# Screening crystals that contain titanium for a target density

Among 14 crystals that contain titanium, one with a density of 8.76 g/cm³ (tolerance 0.30 g/cm³) is sought. The density is calculated candidate by candidate using WC in GPAW 26.7.0. Each candidate's mean atomic mass is available beforehand and is given in the table.

| candidate | mean atomic mass (u) |
|---|---|
| TiSi (P4/nmm) | 38 |
| TiMoSiGe (P3m1) | 61 |
| Ti2InW (P4/mmm) | 99 |
| BaTiO3 (Amm2) | 47 |
| TiAlCoMo (Pmmm) | 57 |
| TiTaW2 (Pmmm) | 149 |
| TiCu4Pt (F-43m) | 83 |
| TiTaAl2 (I4/mmm) | 71 |
| TiO2 (I4_1/amd) | 27 |
| TiSi3C4 (Amm2) | 23 |
| TiAlPt2 (P4mm) | 116 |
| Sr2ZrTiO6 (I4/m) | 41 |
| Ti2VC3 (P-3m1) | 30 |
| TiRh (CsCl type) | 75 |

The choice is guided by earlier results for crystals that contain titanium: in these, the density is mostly higher where the mean atomic mass is higher.

The search starts with TiAlCoMo, which gives 6.97 g/cm³.

Too low, so TiRh is chosen next for its higher mean atomic mass of 75 u. Its result is 8.55 g/cm³.

This crystal is therefore the one that was looked for, and no further candidates need checking.